At which biaxial strain in the (001) plane does the minimum direct gap of GeO2 (rutile) reach 2.411 eV, within 0.020 eV? Calculations with r2SCAN+D3(BJ) in VASP 6.6.1 can answer this. The structures themselves were not relaxed here. That was done before, with PBEsol. Runs were possible at a fixed set of settings only. These were -1.2, 0, +1.2 and +2.4 %.

A first calculation at 0 % gives 2.282 eV.

The result is below the target. We need a second point to learn the direction. At -1.2 %, we get 2.419 eV. That meets the target of 2.411 eV, so the search is over.